To find which of 12 crystals that contain selenium has a minimum direct gap of 0.99 eV within 0.08 eV, candidates are calculated singly with mBJ in VASP 6.6.1. Before these calculations, all structures had been relaxed with r2SCAN. Known values of the mean atomic mass for all candidates are given below.

| candidate | mean atomic mass (u) |
|---|---|
| Ge2PbTe2Se (Cm) | 114.44 |
| Zn5Se2S3 (Cm) | 58.10 |
| Zn2AlAgSe4 (I-42m) | 72.69 |
| In2TeSe (Fmmm) | 109.05 |
| MgHgTeSe (R3m) | 107.87 |
| Cd3TeSe2 (P3m1) | 103.80 |
| In2SeS (Pmn2_1) | 85.17 |
| ZnCd4Se5 (I-4m2) | 90.99 |
| CuBiSeO (P4/nmm) | 91.87 |
| Zn3CdHgSe5 (Imm2) | 90.40 |
| Hg5Se2S3 (Cm) | 125.71 |
| BaCu2Se2 (I4/mmm) | 84.47 |

Earlier data on crystals that contain selenium show that the minimum direct gap is mostly smaller where the mean atomic mass is higher. This holds for crystals that contain selenium and directs the search. A first calculation for ZnCd4Se5 yields 2.00 eV. With the value too high, the next candidate is Ge2PbTe2Se, with a higher mean atomic mass (114.44 u). It yields 0.90 eV. A straight line through the last two points suggests a mean atomic mass of about 112.52 u, so In2TeSe, with 109.05 u, is next. It gives 0.33 eV. In2TeSe goes against the rule of thumb and moves away from the target. Other factors than the mean atomic mass play a part, and the search goes on. Since the value is below the target, CuBiSeO is chosen for its lower mean atomic mass of 91.87 u. Its result is 0.96 eV. This is the crystal sought. The search took four runs.